For BiSCl (Pnma), the aim is a minimum direct gap of 1.93 eV, within 0.01 eV. The question is what strain along [001] under uniaxial stress gets there, and PBE+D3(BJ) calculations in Quantum ESPRESSO answer it. Runs are possible at 0, +1.5, +3 and +4.5 %, and at no other settings.

A first calculation is made at 0 %. It returns 1.87 eV. A shortfall at the very edge of the range tells us where not to look. The search therefore continues on the one remaining side with +1.5 %, which returns 1.90 eV. Drawing a straight line through the last two results points to roughly +3.0 %. The closest setting on offer, +3 %, yields 1.93 eV. This lands close enough to the target of 1.93 eV, and the search stops there.